### Target density of AlInAsP (R3m): determination of the share of Al replaced by Ga

At which share of Al replaced by Ga does the density of AlInAsP (R3m) reach 4.770 g/cm³, within 0.040 g/cm³? Calculations with PBEsol in the unnamed plane-wave code answer this. The choice of setting is restricted to 0, 33.3, 66.7 and 100 %.

First run: 0 %, with 4.277 g/cm³. With the first run at an extreme setting giving too low a value, the search can continue on one side only. It continues with 66.7 %, which gives 4.773 g/cm³. The result is within the tolerance, so the search stops here, after two runs.